We ask which of 12 crystals of space group R3m has a transverse speed of sound of 2.7 km/s, within 0.1 km/s, and calculate the transverse speed of sound one candidate at a time with PBEsol in VASP. The table lists the mean atomic mass of each candidate, which is already known.

\begin{tabular}{lr}
\hline
candidate & mean atomic mass (u) \\
\hline
Sn2Pb3Se3S2 & 116.01 \\
In5As3P2 & 86.08 \\
LiAuI2 & 114.43 \\
Al2GaInSb4 & 90.69 \\
ZnHgTeS & 106.41 \\
Hg5TeSeS3 & 130.57 \\
VCu3Se3S & 63.82 \\
Sc2AlInN4 & 35.97 \\
ZnBeTeS & 58.51 \\
AlBN2 & 16.45 \\
Ge4Te3S & 88.17 \\
NiS & 45.38 \\
\hline
\end{tabular}

The choice follows a trend in earlier results for crystals of space group R3m: a higher mean atomic mass usually comes with a lower transverse speed of sound. The first candidate is Ge4Te3S, and its transverse speed of sound comes out as 2.2 km/s. The result falls short of the target. We therefore pick VCu3Se3S, whose mean atomic mass is lower at 63.82 u, and obtain 2.2 km/s. The value falls short, so we move to ZnBeTeS, with a lower mean atomic mass of 58.51 u. It returns 2.6 km/s. This crystal is the one the search looks for, so it ends here.